# Searching crystals that contain hafnium for a specified density of states at the Fermi level

Which of 9 crystals that contain hafnium has a density of states at the Fermi level of 0.894 states/eV per atom, within 0.030 states/eV per atom, is determined by calculating the density of states at the Fermi level of one candidate at a time with PBEsol in Quantum ESPRESSO.

Values of mean nearest-neighbour distance for the candidates, as obtained in earlier calculations, are collected below.

```
candidate       structure  mean nearest-neighbour distance (Å)
Ca2HfVO6           P4/mmm                                2.071
HfTaPb2O6           Fm-3m                                2.187
HfN             NiAs type                                2.284
HfNbNi2            P4/mmm                                2.666
HfTi2NiSi4             Pm                                2.415
HfMoP               P-62m                                2.551
HfCo2         cubic Laves                                2.533
Hf3Ti3Al2Au          Amm2                                2.753
HfFeSe       half-Heusler                                2.484
```

Earlier results show that for crystals that contain hafnium the density of states at the Fermi level is mostly higher when the mean nearest-neighbour distance is larger. The choice of candidates follows this trend. For the first candidate, Ca2HfVO6, the density of states at the Fermi level comes out as 0.304 states/eV per atom. The result is too low. The next candidate therefore has a larger mean nearest-neighbour distance: HfTi2NiSi4, at 2.415 Å, which gives 0.567 states/eV per atom. As the result lies below the target, HfMoP is chosen next for its larger mean nearest-neighbour distance of 2.551 Å. It yields 0.398 states/eV per atom. For HfMoP, the result departs from the target instead of approaching it. This indicates that the mean nearest-neighbour distance does not account for everything. The search continues nonetheless. Since the value falls short of the target, the search moves to a larger mean nearest-neighbour distance and takes Hf3Ti3Al2Au (2.753 Å). Its result is 0.882 states/eV per atom. This lies within the tolerance, which identifies this crystal as the one sought.